This page records a search among 14 crystals that contain tin for an elastic constant C11 of 49.0 GPa (tolerance 8.0 GPa). Calculations were done one by one with SevenNet-0 in SevenNet. The mean nearest-neighbour distance of each candidate is already known from earlier calculations, and I list it in the table below.

```
candidate    structure  mean nearest-neighbour distance (Å)
Ba3Sn2O7        I4/mmm                                2.266
BaAl2SnO6       P4/mmm                                2.043
Ca2SnPbO6       P4/mmm                                2.218
Cd2SnSe3         P-3m1                                2.902
SrTi2SnO6        Fm-3m                                2.137
Sn6O             P-31m                                2.435
MgIn2SnO6        P-6m2                                2.053
Ni2CuAg3Sn2      P-4m2                                2.753
Ba2NbSnO6       P4/mmm                                2.253
Fe2SnPbO6       P4/mmm                                2.094
SrHf2SnO6       P4/mmm                                2.241
GeSn2N4            R3m                                2.036
GeSn3TeS7          R3m                                2.545
ZrHfSnS6          P3m1                                2.673
```

I chose the next candidate using a trend from earlier results for crystals that contain tin: where the mean nearest-neighbour distance is larger, the elastic constant C11 is mostly lower.

1. I started with MgIn2SnO6, which gives 175.8 GPa.
2. Since the result is above the target, I picked Sn6O, with a larger mean nearest-neighbour distance of 2.435 Å. Its result is 79.1 GPa.
3. Drawing a straight line through the last two results points to a mean nearest-neighbour distance near 2.554 Å. I ran GeSn3TeS7, with 2.545 Å, and got 54.4 GPa.

This crystal fits the target within the tolerance, and I stopped the search after three runs.